Runs at different values of the share of Sn replaced by Si were performed with r2SCAN in the unnamed code in order to bring the band gap of MgSnN2 (R3m) to 0.8 eV, within 0.1 eV. The set of settings for which runs are possible is limited to 25, 50, 75 and 100 %.

The initial run is performed at 75 % and gives 1.4 eV. As the value is too high and one run gives no indication of the direction to take, the calculation is repeated at 25 %, yielding 0.3 eV. A straight line through the last two results reaches the target at about 48 %. The nearest available setting, 50 %, gives 0.8 eV. This is within the tolerance of the target, 0.8 eV, and the search was ended after three runs.